### Crystals that contain tin: selection by mean nearest-neighbour distance

A search was made among 12 crystals that contain tin for a mean nearest-neighbour distance of 2.585 Å, within 0.030 Å, with each candidate calculated in turn using RPBE in VASP. The table below gives the known mean atomic mass of each candidate.

```
candidate	structure	mean atomic mass (u)
CdSnP2	I-42d	73.3
Si3Ge3Sn2	P3m1	67.4
Ni3SnPbS2	R-3m	80.9
Ti2SnO6	C222	34.5
Sn2TeS	P4/mmm	99.3
Si6SnC	P-42m	37.4
Si5SnC2	Cm	35.4
HfRuSn2O6	P4/mmm	61.3
NiCuSn2	Pnnm	89.9
ZrHfGeSnO8	I-4	49.1
ZrSnO3	cubic perovskite	51.6
Si3Sn2C3	P3m1	44.7
```

In earlier results for crystals that contain tin, crystals whose mean atomic mass was higher mostly also had a larger mean nearest-neighbour distance. Candidates were chosen with this in mind.

Starting with ZrSnO3, the calculation gave 2.274 Å.

Being too low, the result led to the choice of CdSnP2, a crystal with a higher mean atomic mass of 73.3 u, which yielded 2.585 Å.

The target was met by CdSnP2, with a value of 2.585 Å, after two runs.